The question is at which biaxial strain in the (10-10) plane the strain normal to the plane of V2GaC (P6_3/mmc) reaches 0.7 %, within 0.1 %. I answer it with HSEsol calculations in the unnamed code. The set of settings I can compute is fixed to -2.4, -1.2, +1.2 and +2.4 %, and no other setting can be checked.

My first calculation is at +2.4 %, with a result of -1.2 %.

The last run left the value too low. Given that a crystal that is stretched in a plane usually gets thinner across it, the next setting should be -1.2 %. With it I get 0.7 %. The result lies within the tolerance. I end the search after two runs.